For YVCoAu (Amm2), the pressure is sought at which the mean nearest-neighbour distance equals 2.4705 Å to within 0.0010 Å. Each run uses PBE in VASP. Calculations are available only at 0, 2.5, 5 and 10 GPa.

The first run, at 0 GPa, gives 2.4889 Å. The value so far is too high. Since pressure usually brings the atoms closer together, the next setting is 2.5 GPa, which gives 2.4814 Å. From a linear estimate through the last two points, the target lies at about 6.1 GPa. The run at the nearest available setting, 5 GPa, gives 2.4766 Å. A straight line through the two latest runs meets the target at roughly 8.2 GPa. The next run is therefore at 10 GPa, the nearest available setting, giving 2.4699 Å. The target value 2.4705 Å is reached within the tolerance, which ends the search.